Using PBE in Quantum ESPRESSO, candidates from 16 crystals that contain gallium are calculated one after another to find a band gap of 0.44 eV, within 0.10 eV.

Known in advance, the mean atomic mass of the candidates is shown below.

| candidate | mean atomic mass (u) |
|---|---|
| Ga2In3As5 (I-4m2) | 86 |
| Al2GaInN4 (P1) | 37 |
| Ga2AsN (P3m1) | 57 |
| GaCuSeS (Pmm2) | 61 |
| Sc2AlGaN4 (R3m) | 30 |
| YScAlGaN4 (Cm) | 36 |
| Al2Ga2As3N (Cm) | 54 |
| GaIn4Sb4As (R3m) | 109 |
| Al2GaSb2As (P3m1) | 74 |
| GaIn3Se6 (R3) | 89 |
| Al6GaBAs8 (P-42m) | 53 |
| GaAlN2 (P-4m2) | 31 |
| Zn3AlGaO6 (R3m) | 35 |
| Al5GaWO12 (P1) | 31 |
| Al2GaN3 (Cmcm) | 28 |
| GaAs (NiAs type) | 72 |

Guiding the choice is a trend seen in earlier results for crystals that contain gallium, where a higher mean atomic mass mostly goes with a smaller band gap.

The first candidate is Al6GaBAs8, with a band gap of 0.73 eV. Since the result is above the target, the next candidate has a higher mean atomic mass. The choice is GaCuSeS (61 u), which gives 0.00 eV. From a linear estimate through the last two results, the target lies near a mean atomic mass of 56 u. The closest remaining candidate is Ga2AsN, at 57 u, which gives 0.00 eV. This is too low, so a crystal with a lower mean atomic mass is next: Al2Ga2As3N, with 54 u. It gives 0.38 eV. With this result, the crystal sought has been found.